The task is to find the biaxial strain in the (001) plane giving SrTiO3 (cubic perovskite) a birefringence of 0.000, to within 0.002. Runs are done with PBEsol in VASP 6.6.1. At present, runs can be done only at -0.75, 0, +0.75 and +1.5 %.

We start at +1.5 % and obtain 0.026. Since the first run, at an extreme setting, came out too high, settings on only one side are left. Next: 0 %, giving 0.000. The run at 0 % gives 0.000, which meets the target. The search ends after two runs.